The question: which of 10 crystals of space group C2/m has a Fermi velocity of 1.977 ×10⁵ m/s, within 0.300 ×10⁵ m/s? The Fermi velocity is calculated with PBE in Quantum ESPRESSO, for one candidate at a time. Each candidate's mean nearest-neighbour distance is already known from earlier work. Here they are.

| candidate | mean nearest-neighbour distance (Å) |
|---|---|
| CuAgO2 | 1.939 |
| Se | 2.676 |
| AlAg | 2.784 |
| CuRu | 2.504 |
| InSb | 3.292 |
| Al3Ag | 2.799 |
| NiCu2Pt | 2.559 |
| NiPd | 2.545 |
| CoIr2Ru | 2.652 |
| GaAuS2 | 2.510 |

Among crystals of space group C2/m, a larger mean nearest-neighbour distance mostly goes with a higher Fermi velocity. We use this to choose the next candidate.

1. Our first choice is NiPd. The calculation gives 2.290 ×10⁵ m/s.
2. This is above the target. Next comes GaAuS2, whose mean nearest-neighbour distance is smaller: 2.510 Å. It gives 5.472 ×10⁵ m/s.
3. So GaAuS2 moved us away from the target. The rule of thumb fails here, and the mean nearest-neighbour distance is not the whole story. The search goes on. A smaller mean nearest-neighbour distance should bring the value down. So we try CuAgO2, at 1.939 Å. The result is 1.939 ×10⁵ m/s.

This crystal meets the target of 1.977 ×10⁵ m/s. The search is complete.